The search asks which of 10 crystals that contain yttrium has a band gap of 2.9 eV, within 0.1 eV. The band gap is calculated with PBE in GPAW, one candidate at a time.

Earlier calculations supply the formation energy of the candidates, and the table below gathers these values.

| candidate | formation energy (eV/atom) |
|---|---|
| YHO (P4/nmm) | -2.2903 |
| YMgGe (Cmcm) | -0.5783 |
| YZn2Cu (Heusler) | -0.2286 |
| Y4As2S3 (P-6m2) | -1.6510 |
| YAlO3 (P6_3/mmc) | -3.2257 |
| YVCoCu (Amm2) | 0.0819 |
| YNbO4 (Pmc2_1) | -3.0398 |
| YFeNi4Se8 (F-43m) | -0.3706 |
| YAl3N4 (Cm) | -1.1992 |
| YAl3O6 (C2/m) | -3.0129 |

The choice of candidates followed a trend seen in earlier results for crystals that contain yttrium, where a higher formation energy mostly comes with a smaller band gap.

For YZn2Cu, the first crystal tried, the result is 0.0 eV.

Being below the target, this calls for a lower formation energy. The next candidate is therefore YHO, whose formation energy of -2.2903 eV/atom leads to 2.1 eV.

According to a linear estimate based on the last two results, a formation energy of about -3.0757 eV/atom should meet the target. Of the remaining candidates, YNbO4 lies closest at -3.0398 eV/atom, and the calculation returns 2.9 eV.

That result matches the target of 2.9 eV, so this crystal is the one that was sought.